Target: an ionisation energy of 5.292 eV for GaAlAs2 (P3m1), within 0.009 eV. Calculations with WC in SIESTA search over thickness of a film with (11-20) faces. All crystal structures had first been relaxed with PBEsol. Runs can be made at 4, 6, 8 and 10 Å and at no other settings.

The first run, at 10 Å, gives 5.205 eV.

The first run used the extreme setting and gave a value that is too low, so only settings on one side remain. The next is 6 Å, which gives 5.312 eV.

One side of the target is at 6 Å, the other at 10 Å. The run at 8 Å, between them, gives 5.290 eV.

This is within tolerance of the target, 5.292 eV, and the search ends after three runs.